# Search over pressure for a target lattice parameter c in InBiS2 (P-6m2)

We have been determining, by calculation with PBEsol in the unnamed code, which pressure gives InBiS2 (P-6m2) a lattice parameter c of 8.734 Å to within 0.005 Å. The calculations could only be carried out at 0, 1.5, 3 and 6 GPa, so the answer has to be read from these settings.

The search opened with a run at 0 GPa, which gave 8.798 Å.

The value obtained so far was too high, and since pressure usually shortens the lattice parameters, the search moved to 3 GPa, which gave 8.733 Å.

That is close enough to the target of 8.734 Å, and no further runs were needed.

Interpolating between the runs, we estimate that exactly 8.734 Å would be reached at about 2.95 GPa.